### Search for the strain along [001] under uniaxial stress that yields a specified volume per atom in LaCo2B2 (I4/mmm)

For LaCo2B2 (I4/mmm), the strain along [001] under uniaxial stress is sought at which a volume per atom of 13.02 Å³ is obtained, with a tolerance of 0.02 Å³. All runs were carried out with PBEsol in the unnamed plane-wave code. Runs are possible at 0, +1, +2 and +3 % only, and no other settings were considered.

The initial run is performed at 0 % and gives 12.83 Å³.

The last value was found to be too low. This points to the side of +1 %, because stretching a crystal usually gives it more volume, and a value of 12.90 Å³ was obtained with that setting.

The straight line through the two latest values crosses the target at roughly +2.7 %. Accordingly, +3 % is chosen as the nearest available setting, and 13.05 Å³ is obtained.

The target is bracketed by the runs at +1 % and +3 %. A calculation at +2 %, between the two, gives 12.97 Å³.

The search was ended without a match. Although 13.02 Å³ lies between the results of +2 % and +3 %, adjacent in the set of available settings, both deviate by more than the tolerance. The nearest value, 13.05 Å³, was obtained with +3 %, and interpolation places the target at about +2.6 %.